### Finding a suitable Young's modulus among crystals of space group R3m that contain tin

Which of 13 crystals of space group R3m that contain tin has a Young's modulus of 161.5 GPa, within 5.0 GPa? The Young's modulus was calculated for one candidate at a time with MACE-MPA-0 in MACE.

The mean nearest-neighbour distance of each candidate is known from earlier calculations and is listed in the table below.

| candidate | mean nearest-neighbour distance (Å) |
|---|---|
| Zr2NiPtSn2 | 2.6645 |
| GeSnC3 | 1.9281 |
| Sn2Pb3Se4S | 3.0355 |
| Li4InAu2Sn | 2.8177 |
| BaZrHfSnO6 | 2.1698 |
| CdSnTeS | 2.8934 |
| Ti2NiPtSn2 | 2.5846 |
| CdSnTeSe | 2.9882 |
| SnPb4Te2Se3 | 3.1435 |
| Hf2NiPtSn2 | 2.6478 |
| GeSnTeSe | 2.8528 |
| Si5Ge3Sn2 | 2.4523 |
| Si5Sn3 | 2.4599 |

In earlier results for crystals of space group R3m that contain tin, crystals with a larger mean nearest-neighbour distance have mostly shown a lower Young's modulus. This observation is used to choose among the candidates.

Starting with Zr2NiPtSn2, the result is 154.3 GPa.

As the result falls short of the target, the search moves to a smaller mean nearest-neighbour distance. The next candidate, Hf2NiPtSn2 (2.6478 Å), yields 162.1 GPa.

This is the crystal that was looked for, and the search concludes after two runs.